Among 13 crystals that contain aluminium, we search for one with an effective hole mass of 0.35 mₑ within 0.06 mₑ, calculating each candidate separately with PBEsol in GPAW. All geometries come from an earlier relaxation with PBE. For each candidate, the minimum direct gap from earlier calculations is listed here.

```
candidate    structure  minimum direct gap (eV)
Al4SbAs2P         P3m1                    0.394
YAlGa2N4            Pm                    2.060
AlGa4P5            I-4                    1.859
ScAlBi2O6        P-6m2                    1.495
GaAlSb2         Pmc2_1                    0.344
Al2Ga3InP6          Cm                    1.224
La2ScAl3O9        Cmmm                    2.449
AlGa2As3            R3                    0.480
ScAlO3             R3c                    4.727
Al3Ga2As3P2       Imm2                    1.311
AlN           wurtzite                    3.964
Al2AsP             R3m                    2.033
LaYAl2O6         P-3m1                    3.543
```

Among crystals that contain aluminium, earlier results show that the effective hole mass is mostly larger where the minimum direct gap is larger. This rule guides the search.

For AlGa2As3, the first candidate, the result is 0.11 mₑ. Too low, then. Next is Al3Ga2As3P2, whose minimum direct gap of 1.311 eV is larger, and it yields 0.33 mₑ. This is the crystal we were looking for, so the search ends.